We are given 8 crystals of space group P4_2/mnm and need one with a Grüneisen parameter of 0.4, to within 0.1. Candidates are calculated one by one using PET-OMAD-S in UPET.

From earlier calculations we already have the shear modulus for every candidate:

| candidate | shear modulus (GPa) |
|---|---|
| BeO | 115.5 |
| GaP | 34.8 |
| CdO | 15.4 |
| AlAs | 16.9 |
| AlN | 92.0 |
| MgO | 33.9 |
| GaN | 83.3 |
| InP | 21.0 |

Among crystals of space group P4_2/mnm, earlier results show that the Grüneisen parameter is mostly larger where the shear modulus is higher. This rule guides the search.

1. Starting with GaP, the calculation gives a Grüneisen parameter of 0.9.
2. Too high, then. Next is CdO, whose shear modulus of 15.4 GPa is lower, and it yields 0.0.
3. By a straight line through the two latest results, the target lies near a shear modulus of 24.0 GPa. Trying InP (21.0 GPa) gives 0.4.

This is the crystal we were looking for, so the search ends.